## Screening films with (110) faces that contain tellurium by electron affinity

Among 10 films with (110) faces that contain tellurium, we look for an electron affinity of 4.53 eV within 0.06 eV, running PBE calculations in VASP for one candidate at a time. The following table collects the band gap of the candidates from earlier calculations.

```
candidate      crystal structure                     film  band gap (eV)
Hg3TeSe2(110)                  –   7 Å, Se at the surface           0.48
BaTe(110)              rock salt                   17.5 Å           1.31
Cd2TeS(110)                    –    9 Å, S at the surface           0.95
Zn2TeSe(110)                   –   9 Å, Se at the surface           1.32
HgTe(110)            zinc blende                   11.7 Å           0.35
Cd5Te3S2(110)                  –   12 Å, S at the surface           0.81
CdTe(110)                      –   9 Å, Te at the surface           1.37
HfGeTe4(110)              Cmc2_1                   11.5 Å           0.53
Zn3TeSe2(110)                  –  12 Å, Te at the surface           1.34
CsKTe3(110)               Cmc2_1                    6.9 Å           1.10
```

Among films with (110) faces that contain tellurium, a larger band gap mostly goes with a smaller electron affinity, according to earlier results. The search uses this to pick candidates.

First we calculate Cd5Te3S2(110) and obtain 4.61 eV. The last value lies above the target, so the next candidate needs a larger band gap. We choose Cd2TeS(110) (0.95 eV), which gives 4.57 eV. The result identifies this crystal as the one sought, which completes the search.